Here are 9 films that contain germanium. We want one whose surface energy comes to 0.983 J/m², within 0.050 J/m². Candidates are calculated one after another with SevenNet-l3i5 in SevenNet. Each candidate's mean nearest-neighbour distance is already known from past calculations. The table gathers them in one place.

| candidate | crystal structure | film | mean nearest-neighbour distance (Å) |
|---|---|---|---|
| Si3GeC2(100) | I-4m2 | 4.9 Å | 1.94 |
| NaAlGe(100) | P4/nmm | 4.2 Å | 2.69 |
| Al2Ni9Ge(0001) | P-3m1 | 6.1 Å | 2.49 |
| YGe(010) | Cmcm | 5.4 Å | 2.82 |
| MnGaGe(100) | P4/nmm | 7.9 Å | 2.52 |
| TiGeO4(001) | P-42_1m | 11.8 Å | 1.86 |
| PdGe(010) | Pnma | 5.3 Å | 2.52 |
| FeGe(001) | P2_13 | 9.3 Å | 2.41 |
| ZnGeO3(10-11) | R-3 | 8.2 Å | 1.84 |

In earlier results for films that contain germanium, those with a larger mean nearest-neighbour distance mostly had a lower surface energy. This rule shapes which candidate comes next.

The first calculation is for Si3GeC2(100). It yields 1.362 J/m².

That is too high, so the next candidate should have a larger mean nearest-neighbour distance. The choice is FeGe(001), whose mean nearest-neighbour distance is 2.41 Å. It gives 0.976 J/m².

That result is close enough to the target of 0.983 J/m². The search ends with this crystal.